I wanted to find the strain along a shortest lattice vector under uniaxial stress at which the minimum direct gap of Sb4Te2SeS3 (single layer) reaches 1.38 eV, within 0.01 eV, using HSE06 calculations in VASP. The crystal structures were relaxed beforehand with PBEsol. In this setup, runs are possible only at 0, +1, +2 and +4 %.

I began with a run at 0 %, which gave 1.42 eV. I started at the end of the available range and got a value that was too high. That leaves only the settings on one side, and I continued with +2 %, which gave 1.34 eV.

From a straight line through the last two runs I expected the target near +1.0 %. The run at +1 %, the nearest setting, gave 1.38 eV. At +1 % I obtained 1.38 eV, which meets the target. In total I needed three runs.